Calculations at the PBE level with VASP 6.6.1 were used to find the pressure for which the volume per atom of SiGeSnS6 (Cc) equals 22.81 Å³ to within 0.10 Å³. The search is limited to the values 0, 1, 2 and 3 GPa, at which calculations can be performed.

The first calculation, performed at 1 GPa, yielded 24.52 Å³. The value obtained so far was too high. Since pressure lowers the volume per atom, the search moved to 2 GPa, which gave 23.55 Å³. Linear estimation from the last two runs gives approximately 2.8 GPa. The calculation was therefore performed at 3 GPa, the nearest setting available, and gave 22.78 Å³. This is within the tolerance, and the search was therefore ended.